Which biaxial strain in the (10-10) plane gives Mg (hcp) a volume per atom of 22.45 Å³, to within 0.07 Å³? PBE+D3(BJ) runs in VASP settle this. Runs are possible only at the following settings: -1.5, 0, +1.5 and +3 %.

At 0 % the first run gives 21.63 Å³. So far the value is too low, and stretching a crystal usually gives it more volume. Hence the next run uses +1.5 %. Result: 21.98 Å³. The last two runs give a linear estimate of about +3.5 %. At +3 %, the nearest available setting, the result is 22.46 Å³. The result is close enough to 22.45 Å³, and the search is complete after three runs.